**Strain along [110] under uniaxial stress and the volume per atom of ZrHfO4 (P-4m2)**

This search determines the strain along [110] under uniaxial stress that brings the volume per atom of ZrHfO4 (P-4m2) to 11.44 Å³ (tolerance 0.01 Å³). Each run is a PBE calculation in VASP. Runs are available only at -1.6, -0.8, 0, +0.8 and +1.6 %.

We begin at 0 % and obtain 11.38 Å³.

Because stretching a crystal usually gives it more volume, a value that is too low calls for a move toward +0.8 %. That run gives 11.44 Å³. This is within the tolerance, and the search ends.